The aim is to find, among 13 crystals of space group Imm2, one with an isotopically pure lattice thermal conductivity at 300 K of 20.76 W/(m K), to within 2.00 W/(m K). Candidates are calculated one after another with PBEsol, using VASP 6.6.1. The transverse speed of sound of each candidate is known from earlier calculations:

| candidate | transverse speed of sound (km/s) |
|---|---|
| AlGa2P2N | 3.85 |
| AlB2N3 | 7.91 |
| MgHg2S3 | 1.66 |
| Al2GaP3 | 4.04 |
| Si9Ge | 4.78 |
| Ga5As4P | 2.98 |
| Al2InAs3 | 2.80 |
| Al5As4P | 3.43 |
| GaInBP3 | 3.48 |
| Ga3Sb2P | 2.64 |
| Si9Pb | 3.72 |
| In5As4P | 2.25 |
| Al2Se2S | 2.43 |

To choose among the candidates, we use what earlier results show for crystals of space group Imm2: a higher transverse speed of sound mostly comes with a higher isotopically pure lattice thermal conductivity at 300 K.

First calculated: AlGa2P2N, giving 27.96 W/(m K). Since the value lies above the target, we take GaInBP3, whose transverse speed of sound is lower at 3.48 km/s. Its result is 23.67 W/(m K). Above the target. Next is Al5As4P, with a transverse speed of sound of 3.43 km/s, which is lower. The calculation gives 39.67 W/(m K). Contrary to the rule of thumb, Al5As4P lands further from the target. The transverse speed of sound is clearly not all that counts. We continue. Since the value lies above the target, we take Ga3Sb2P, whose transverse speed of sound is lower at 2.64 km/s. Its result is 18.25 W/(m K). A linear estimate through the last two points gives a transverse speed of sound of about 2.73 km/s. The remaining crystal closest to that is Al2InAs3, at 2.80 km/s. It comes out at 20.30 W/(m K). That matches the target 20.76 W/(m K) within the tolerance, and the search ends after five runs.